To locate the pressure that brings the volume per atom of LaRu3Si2 (P6/mmm) to 16.468 Å³ (tolerance 0.050 Å³), we carried out a series of PBE calculations with Quantum ESPRESSO 7.5. Calculations are available only at the following settings: 0, 4, 8 and 12 GPa.

We began at 12 GPa, which yields 15.849 Å³. It is known that pressure lowers the volume per atom. As the value so far was too low, the search moved to 8 GPa, where the result was 16.148 Å³. From a linear estimate based on the last two runs, the target should be reached near 3.7 GPa. The run at 4 GPa, the nearest available setting, gives 16.479 Å³. With the target of 16.468 Å³ reproduced within the tolerance, the search is complete.